A crystal with a density of 5.637 g/cm³, to within 0.200 g/cm³, is to be found among 12 crystals that contain boron. Each candidate is calculated in turn with SevenNet-l3i5 in SevenNet. Known values of the mean atomic mass for the candidates are given in the following table.

| candidate | mean atomic mass (u) |
|---|---|
| B5SbN6 (P3m1) | 21.7 |
| KB3C5 (Amm2) | 14.6 |
| NbBO4 (I4_1/amd) | 28.0 |
| Mn2GaB2 (Cmmm) | 40.2 |
| Fe2NiB (I-4) | 45.3 |
| B3SbAs2 (P3m1) | 50.7 |
| MnCoB8 (P2/m) | 20.0 |
| LiSiBO4 (I-4) | 15.7 |
| Al3BSb3As (R3m) | 66.5 |
| B4SbP3 (Amm2) | 32.2 |
| LaCo2B2 (I4/mmm) | 55.7 |
| B4SbAs5 (R3m) | 54.0 |

Among crystals that contain boron, a higher mean atomic mass has mostly been found together with a higher density in earlier results, and the selection was guided accordingly. First, B5SbN6 is calculated, giving a density of 4.881 g/cm³. The last value lies below the target. Moving to a higher mean atomic mass, NbBO4 (28.0 u) is calculated, and 5.030 g/cm³ is obtained. A straight line through the last two results puts the target at a mean atomic mass of about 53.7 u. Of the remaining candidates, B4SbAs5 comes closest (54.0 u), and it gives 5.553 g/cm³. The target 5.637 g/cm³ is thereby met, so this crystal was taken as the one looked for.